Here 15 crystals that contain palladium are searched for a Fermi velocity of 4.1 ×10⁵ m/s, within 0.2 ×10⁵ m/s. r2SCAN runs in Quantum ESPRESSO 7.5 take them one after another. Geometries were taken from PBEsol relaxations done before these calculations.

Known in advance, the mean atomic mass of each candidate is listed below:

```
candidate,structure,mean atomic mass (u)
NiPdSi,half-Heusler,64.4
FePdPt2,Pmmm,138.1
LaPd2,P6/mmm,117.2
NiPdPtRu,Pmmm,115.3
FeCoNiPd,Pmmm,70.0
Fe2PdPt,I4/mmm,103.3
MnCoPdPt,Pmmm,103.8
LiPd,R-3m,56.7
NiPd,P-3m1,82.6
PdRh,P4/mmm,104.7
LiPd,WC type,56.7
PdSi,CsCl type,67.3
Ni2Pd,CdI2 type,74.6
BePd,CsCl type,57.7
LiPd,CsCl type,56.7
```

Earlier results for crystals that contain palladium show that a higher mean atomic mass mostly goes with a lower Fermi velocity. This guides the choice.

1. A first run on Ni2Pd returns a Fermi velocity of 2.9 ×10⁵ m/s.
2. To bring the value up, the next candidate has a lower mean atomic mass: BePd (57.7 u). It returns 6.0 ×10⁵ m/s.
3. The last two points suggest, on a straight line, a mean atomic mass of about 68.1 u. With 67.3 u, PdSi is the closest remaining choice, giving 9.8 ×10⁵ m/s.
4. The result for PdSi moved away from the target, against the rule of thumb. Mean atomic mass is not all that counts. To bring the value down, the next candidate has a higher mean atomic mass: FeCoNiPd (70.0 u). It returns 4.2 ×10⁵ m/s.

The search ends here, after four runs. This crystal is the one sought.